## Screening of crystals of three elements for a target minimum optical phonon frequency

The question addressed is which of 10 crystals of three elements has a minimum optical phonon frequency of 55.7 cm⁻¹, within 4.0 cm⁻¹. The minimum optical phonon frequency is calculated one candidate at a time with PET-OMat-S in UPET. Earlier calculations provide the bulk modulus of every candidate, as shown below.

| candidate | structure | bulk modulus (GPa) |
|---|---|---|
| VReSi4 | C2/m | 208 |
| Sn4Se3S5 | Cm | 35 |
| CaCuBi | half-Heusler | 51 |
| NbVNi4 | Pmmn | 196 |
| HfPdBi | I4mm | 86 |
| ZrNbSi2 | P2_1/m | 160 |
| ThAl2Au2 | P4/nmm | 113 |
| MnAl2W | P4/mmm | 137 |
| Ti2Ru3W | P4/mmm | 236 |
| Fe3CoB2 | Fmm2 | 237 |

In choosing candidates, use is made of earlier results for crystals of three elements, in which a higher minimum optical phonon frequency was mostly found where the bulk modulus was higher.

1. A first calculation was made for Fe3CoB2, giving 136.1 cm⁻¹.
2. Since the result was too high, HfPdBi was chosen next for its lower bulk modulus of 86 GPa. A value of 47.5 cm⁻¹ was obtained.
3. A linear estimate from the last two results places the target near a bulk modulus of 100 GPa. The closest remaining candidate is ThAl2Au2, at 113 GPa, for which 57.9 cm⁻¹ was obtained.

This is the crystal that was looked for, and no further candidates are examined. In total, three runs were required.